Selecting from films with (100) faces by ionisation energy

Sought here is a crystal among 16 films with (100) faces with an ionisation energy of 4.53 eV, within 0.08 eV. Values come from PBEsol in VASP 6.6.1, one candidate at a time.

Listed below is the mean nearest-neighbour distance for each candidate, taken from earlier calculations.

```
candidate,crystal structure,film,mean nearest-neighbour distance (Å)
MgHg4Te5(100),I-4m2,4.6 Å,2.7457
CdHg4S5(100),Imm2,4.2 Å,2.4570
Ga5As3P2(100),Imm2,3.9 Å,2.3303
Si2GeC(100),Pmn2_1,10.2 Å,1.9909
Mg4CdS5(100),I-4m2,4.0 Å,2.3721
ZnSiO3(100),C2/m,11.8 Å,1.8124
ZnSiN2(100),Pna2_1,7.9 Å,1.7472
Sb2PClO(100),P4/nmm,7.8 Å,2.3949
Cd2TeSe(100),P4/nmm,4.2 Å,2.6715
HfSiSe(100),P4/nmm,7.2 Å,2.5945
Sc3Ga2N5(100),C2/m,9.0 Å,2.0273
LiSbTe2(100),P-42_1m,7.3 Å,2.7403
In5BiSb4(100),Imm2,7.0 Å,2.8328
PbSnS2(100),C2/m,20.6 Å,2.6911
SiO2(100),I4_1/amd,7.0 Å,1.7014
Bi2Se2O(100),P4/nmm,4.0 Å,2.4500
```

The choice is guided by earlier results for films with (100) faces: where the mean nearest-neighbour distance is larger, the ionisation energy is mostly lower.

The first candidate is ZnSiO3(100), and its ionisation energy comes out as 6.42 eV.

Since the result exceeds the target, Cd2TeSe(100) follows, with a larger mean nearest-neighbour distance of 2.6715 Å, and yields 4.66 eV.

Drawing a straight line through the last two points suggests a mean nearest-neighbour distance of roughly 2.7350 Å, so LiSbTe2(100) (2.7403 Å) is next. It gives 5.09 eV.

Contrary to the rule of thumb, LiSbTe2(100) takes the result away from the target, showing that mean nearest-neighbour distance is not the whole story. Searching continues. With the value too high, In5BiSb4(100) is tried next for its larger mean nearest-neighbour distance of 2.8328 Å. Result: 4.51 eV.

The search ends here, after four runs: this crystal meets the target, 4.53 eV.